Goal: the pressure where HfCd4SnO8 (P2/m)'s minimum direct gap comes to 0.946 eV, within 0.008 eV. Calculations are done with PBEsol in CP2K 2026.2. Relaxation of the structures was done earlier, with r2SCAN. We can run the calculation at 0, 2.5, 5 and 7.5 GPa only.

First run: 0 GPa. Result: 0.832 eV. Run one used an end setting and came out too low. That leaves settings on one side only. Next is 2.5 GPa, which gives 0.889 eV. From the last two runs, a straight line puts the target at about 5.0 GPa. The nearest setting is 5 GPa. There we get 0.944 eV. The value lies within the tolerance, so we stop.